What we set out to find was the biaxial strain in the (001) plane that brought the volume per atom of Ca3PbF8 (Pm-3m) to 14.392 Å³ within 0.020 Å³, using PBEsol calculations in the unnamed code. Only the settings -0.8, 0, +0.8 and +1.6 % are admissible for the calculations.

To begin with we ran at +1.6 %, and the result was 14.550 Å³.

Since stretching a crystal usually gives it more volume, and our value was too high, we went to +0.8 % next. It came out at 14.396 Å³. That landed within the tolerance, which ended the search.